### Search among point defects in crystals that contain molybdenum for a given maximum gap near the Fermi level

One candidate at a time, the maximum gap near the Fermi level of 13 point defects in crystals that contain molybdenum is calculated with PBE+D3(BJ) in VASP 6.6.1 until one lies within 0.020 eV of 0.433 eV.

From earlier calculations, the distances to the site's neighbours of the candidates are as follows.

| candidate | crystal structure | defect | mean distance to neighbours (Å) |
|---|---|---|---|
| WMoTe2S2 | P3m1 | Cl-doped, cell of 24 atoms | 2.50 |
| W2Mo2SeS7 | Cm | P-doped, cell of 24 atoms | 2.41 |
| WMo3Te4Se4 | P3m1 | Bi-doped, cell of 36 atoms | 2.88 |
| WMoTeS3 | P3m1 | As-doped, cell of 24 atoms | 2.56 |
| Mo2Se3S | Pmn2_1 | Cl-doped, cell of 24 atoms | 2.50 |
| Mo2SeS3 | C2/m | W-doped, cell of 24 atoms | 2.44 |
| Mo3SeS5 | Cm | 6.67% Cl | 2.49 |
| WMoSe4 | Pmma | P-doped, cell of 24 atoms | 2.41 |
| WMoTe2Se2 | P3m1 | Br-doped, cell of 24 atoms | 2.62 |
| WMoSeS3 | Cm | 16.7% Sb | 2.83 |
| Mo4Se5S3 | Pm | 20% As | 2.55 |
| MoTeS | P6_3mc | Sb-doped, cell of 24 atoms | 2.82 |
| MoS2 | P6_3/mmc | Cl-doped, +1.5% biaxial strain in the (0001) plane, cell of 24 atoms | 2.52 |

Among point defects in crystals that contain molybdenum, a larger distance to the site's neighbours has mostly gone with a smaller maximum gap near the Fermi level in earlier results. The choice of candidates follows this trend.

The search opens with As-doped WMoTeS3, which gives 0.314 eV. The value lies below the target, so the search turns to a smaller distance to the site's neighbours and takes W-doped Mo2SeS3, at 2.44 Å. This gives 0.723 eV. A straight line through the last two results puts the target at a distance to the site's neighbours of about 2.53 Å. Of those left, Cl-doped MoS2 comes nearest (2.52 Å), and it gives 0.439 eV. This crystal is the one the search was looking for, found after three runs.